Band gap of Ga2InN3 (P3m1) as a function of biaxial strain in the (0001) plane

Question: at which biaxial strain in the (0001) plane does the band gap of Ga2InN3 (P3m1) reach 0.480 eV, within 0.002 eV? The answer is obtained from PBEsol calculations in VASP. Calculations are available only at -2, -1, 0, +1 and +2 %.

Run 1: 0 %, result 0.462 eV.

The result lies below the target. To find out which way the value moves, a run at -2 % is made, giving 0.382 eV.

That step went the wrong way, so the setting is changed to the other side, +1 %. Result: 0.481 eV.

This satisfies the tolerance for the target value 0.480 eV, and the search ends after three runs.